### Finding the right share of S replaced by Se for the volume per atom of LuS (rock salt)

We looked for the share of S replaced by Se that brings the volume per atom of LuS (rock salt) to 18.62 Å³, with a tolerance of 0.10 Å³, using PBEsol in the unnamed code. The calculations could be done at 0, 25, 50, 75 and 100 % only.

The run at 75 % comes out at 20.73 Å³. The result is too high. With only one point the direction is unclear, so we checked 25 % as well: 19.38 Å³.

Since the last step helped but did not reach the target, we continued to 0 %, which gives 18.68 Å³. This is close enough to 18.62 Å³, and we are done after three runs.

Below is a table of all the runs mentioned above, kept in the order in which they were run.

```
share replaced (%)  volume per atom (Å³)
75                                 20.73
25                                 19.38
0                                  18.68
```